### Searching crystals of two elements for a chosen density

Among 11 crystals of two elements, one with a density of 9.26 g/cm³ within 0.30 g/cm³ is the goal. We compute the density candidate by candidate with SCAN in VASP. Each candidate's mean atomic mass is known in advance, as the following table shows.

| candidate | mean atomic mass (u) |
|---|---|
| AuS (wurtzite) | 115 |
| TaW (Cmmm) | 182 |
| VW (Cmmm) | 117 |
| FeRu (WC type) | 78 |
| HfS2 (fluorite) | 81 |
| HgF2 (fluorite) | 80 |
| TiW (Cmmm) | 116 |
| BiSb3 (R-3m) | 144 |
| SiSn7 (P3m1) | 107 |
| YGa3 (Cu3Au type) | 75 |
| ZrAl3 (I4/mmm) | 43 |

The choice follows a trend from earlier results for crystals of two elements: those with a higher mean atomic mass mostly have a higher density. The search starts with ZrAl3, whose density comes out at 4.11 g/cm³. Too low, so we pick a crystal with a higher mean atomic mass. The choice is HfS2, at 81 u, which gives 6.83 g/cm³. A straight line through the last two results puts the target at a mean atomic mass of about 115 u. Of the candidates left, AuS comes nearest with 115 u, and it gives 8.97 g/cm³. The search therefore ends with this crystal, after three runs.